**Tuning the lattice parameter a of Pd2Ge (P6_3/mmc) by pressure**

For Pd2Ge (P6_3/mmc), the pressure is sought that gives a lattice parameter a of 4.3474 Å to within 0.0040 Å. Each setting is evaluated with revPBE in SIESTA. Because the runs were restricted to 0, 3, 6 and 12 GPa, intermediate settings are not considered here.

At 0 GPa, the initial calculation yields 4.3869 Å. Given that pressure usually shortens the lattice parameters, and that the present value is too high, the setting 6 GPa follows. Its result is 4.3389 Å. The target lies between the results at 0 GPa and 6 GPa, so the next run is made at 3 GPa, between the two. It gives 4.3587 Å. The target 4.3474 Å falls between the results for 3 GPa and 6 GPa, which are adjacent settings. Both miss the tolerance. Closest: 6 GPa, at 4.3389 Å. A straight line between the two results crosses the target near 4.7 GPa.